In this protocol the shear strain between [110] and [001] is varied until the maximum zone-centre phonon frequency without LO shift of NiPt3 (Cu3Au type), calculated with MEAM in LAMMPS, matches 213.2 cm⁻¹ within 0.8 cm⁻¹. Within the present set of calculations, the setting can take only the values 0, +2.25, +4.5 and +6.75 %, and values in between are not accessible.

At 0 %, the starting point of the search, the result is 210.7 cm⁻¹. The extreme setting used in the first run produced a value that was too low, which leaves only one side of the range open. The run with +4.5 % follows and gives 218.2 cm⁻¹. From a straight line through the last two points, the target should lie at about +1.5 %. The closest setting that can be used is +2.25 %, which yields 212.8 cm⁻¹. This lies within the tolerance around the target of 213.2 cm⁻¹, so the search ends here after three runs.